Which biaxial strain in the (001) plane gives Si3Ge3N8 (Pm) a density of 4.41 g/cm³, within 0.01 g/cm³? To find out, we calculate the density with r2SCAN in VASP at several settings. Only the settings -1.5, -0.75, 0, +0.75 and +1.5 % are open to calculation, and no values in between can be tried.

Starting at 0 %, we find 4.33 g/cm³. So far the value is too low. Physics gives a clear hint here: stretching a crystal usually lowers its density. Following that hint, we move to -1.5 % and obtain 4.41 g/cm³. The search is finished, since this value is close enough to 4.41 g/cm³. It took two runs.